**A target minimum optical phonon frequency among crystals of the WC type**

Among 12 crystals of the WC type, which one has a minimum optical phonon frequency of 92 cm⁻¹? The tolerance is 10 cm⁻¹. Candidates are calculated one after another with PET-OMat-S in UPET 0.3.1. The candidates and their mean nearest-neighbour distances, known from earlier calculations, are shown in the table below.

\begin{tabular}{lr}
\hline
candidate & mean nearest-neighbour distance (Å) \\
\hline
ZnPt & 2.673 \\
TaP & 2.543 \\
TaC & 2.275 \\
NbC & 2.285 \\
LiPd & 2.638 \\
PtTe & 2.834 \\
MoP & 2.459 \\
CoPt & 2.643 \\
VC & 2.104 \\
NbAl & 2.869 \\
ZrSe & 2.757 \\
HfV & 2.901 \\
\hline
\end{tabular}

The choice of candidates follows a trend seen in earlier results for crystals of the WC type. In these, a larger mean nearest-neighbour distance usually comes with a lower minimum optical phonon frequency.

We start with ZnPt. The calculation gives 109 cm⁻¹.

The result exceeds the target. So we choose ZrSe, whose mean nearest-neighbour distance is larger at 2.757 Å. Its result is 227 cm⁻¹.

For ZrSe, the result went the wrong way. The mean nearest-neighbour distance alone does not determine the outcome. Since the value lies above the target, HfV is chosen for its larger mean nearest-neighbour distance of 2.901 Å. Its result is 98 cm⁻¹.

This crystal fulfils the target of 92 cm⁻¹. The search is complete.